For TiVSi4 (Amm2), the mean nearest-neighbour distance is to be brought to 2.4810 Å, within 0.0005 Å, by varying the biaxial strain in the (010) plane. Calculations with SevenNet-l3i5 in SevenNet supply the values. Calculations are available only at -2.4, -1.2, 0, +1.2 and +2.4 %.

Starting at -1.2 %, the calculation returns 2.4826 Å.

The current result is too high, and stretching a crystal usually moves its atoms apart. This points to -2.4 % as the next setting. The run there gives 2.4802 Å. No available setting reaches the target of 2.4810 Å within the tolerance. It lies between the results for the neighbouring settings -2.4 % and -1.2 %. The closer of these is -2.4 %, which gives 2.4802 Å. By linear interpolation, the target would be reached at about -2.0 %.